To identify which of 13 point defects in crystals that contain sulfur has a change in volume per atom of 9.5 %, within 0.3 %, candidates are calculated singly with PBEsol in VASP 6.6.1. Previously calculated values of distance to the site's neighbours are as follows.

```
candidate    crystal structure                      defect  mean distance to neighbours (Å)
NiS                  NiAs type                    16.7% Cu                             2.44
ZnGeCS              I2_12_12_1   I-doped, cell of 32 atoms                             2.70
PtTeS                     P3m1  Sb-doped, cell of 27 atoms                             2.66
Co9S8                    Fm-3m   O-doped, cell of 34 atoms                             2.10
Cu2HgGeS4                I-42m                      10% Cd                             2.52
ZnS                   wurtzite                      25% Sb                             2.77
NaLiY2S4                  C2/m                      25% Hf                             2.58
PdSeS                   Pca2_1  Te-doped, cell of 24 atoms                             2.52
Ga2TeSO                   Imm2   I-doped, cell of 30 atoms                             2.70
AlInS3                     R3c  Ti-doped, cell of 30 atoms                             2.46
SiSeS                       P1                       25% P                             2.24
ZnCu2SnSe3S                 Cm  Br-doped, cell of 32 atoms                             2.69
Hg2SeS                    P3m1  Al-doped, cell of 36 atoms                             2.31
```

Among point defects in crystals that contain sulfur, those with a larger distance to the site's neighbours have mostly had a larger change in volume per atom in earlier results, and the search uses this as a guide.

The search starts with NiS with 16.7% Cu, which gives 2.0 %.

The value lies below the target, so ZnS with 25% Sb, whose distance to the site's neighbours is larger at 2.77 Å, is calculated next. It gives 9.3 %.

This crystal therefore meets the criterion, and the search stops after two runs.